For Sn2SeS (Pmn2_1), runs with rev-vdW-DF2 in VASP search for the biaxial strain in the (010) plane that brings the volume per atom to 25.2 Å³, within 0.1 Å³. Runs are possible only at -2, -1, 0, +1 and +2 %.

First run: 0 %, giving 26.1 Å³. It is known that stretching a crystal usually gives it more volume. With the current value too high, that points to -2 %, and the run there gives 25.3 Å³. This falls within the tolerance, so the search for 25.2 Å³ ends with two runs.